Finding the share of Br replaced by I that gives Cs2AgBiBr6 (Fm-3m) a desired mean nearest-neighbour distance

Suppose we need the mean nearest-neighbour distance of Cs2AgBiBr6 (Fm-3m) to be 3.19 Å, within 0.01 Å. Calculations with r2SCAN in VASP 6.6.1 tell us which share of Br replaced by I achieves this. Calculations are available only at the following settings: 0, 33.3, 66.7, 83.3 and 100 %.

Starting at 66.7 %, the result is 3.17 Å. Being below the target, this result calls for a second run to find the trend. At 0 % we obtain 3.06 Å. Drawing a straight line through the two most recent results, the target lies at roughly 79 %. At the nearest setting, 83.3 %, the result is 3.20 Å. That is close enough to the target of 3.19 Å, and the search stops.